**Matching a target volume per atom within a set of crystals of space group R-3m that contain aluminium**

Here we search among 12 crystals of space group R-3m that contain aluminium for a crystal with a volume per atom of 12.89 Å³, give or take 0.30 Å³. Each candidate is calculated separately with MACE-MPA-0 in MACE 0.3.16. The following table lists the candidates together with their mean atomic mass, which is already known.

| candidate | mean atomic mass (u) |
|---|---|
| HfAlC2 | 57.37 |
| K2ZrAl2O6 | 29.03 |
| Hf2Al3Rh | 90.14 |
| Hf2Al3Pd | 90.72 |
| AlGa | 48.35 |
| Y3AlN4 | 43.72 |
| Al2Ni3Cu3 | 52.59 |
| AlAu | 111.98 |
| InAlSb2 | 96.33 |
| BeAl | 18.00 |
| ScAl2InN4 | 33.72 |
| GaAlN2 | 31.18 |

Earlier results for crystals of space group R-3m that contain aluminium show that those with a higher mean atomic mass mostly have a larger volume per atom as well, and we can use this to guide our choice.

For InAlSb2, the first candidate, the result is 26.28 Å³. To bring the value down toward the target, we pick a crystal with a lower mean atomic mass, namely BeAl with 18.00 u. It yields 12.75 Å³. So this is the crystal we were looking for, with a result close enough to 12.89 Å³. The search took two runs.